We want the density of PbTe (rock salt) to come to 7.85 g/cm³, within 0.01 g/cm³, and ask which strain along [110] under uniaxial stress achieves this. The answer comes from r2SCAN calculations in the unnamed code. The choice is restricted to 0, +1.5, +3 and +4.5 %, since these are the only settings at which a run can be made.

We begin at +1.5 % and obtain 7.92 g/cm³.

So far the value is too high. Physics gives a clear hint here: stretching a crystal usually lowers its density. Following that hint, we move to +3 % and obtain 7.88 g/cm³.

A linear estimate from the last two runs puts the target near +4.1 %. The nearest setting we can use is +4.5 %, and it gives 7.83 g/cm³.

The target of 7.85 g/cm³ lies between the results for +3 % and +4.5 %, two neighbouring settings, but neither result is within the tolerance. The closer of the two is +4.5 %, with 7.83 g/cm³. A straight line between the two results reaches the target at about +3.9 %.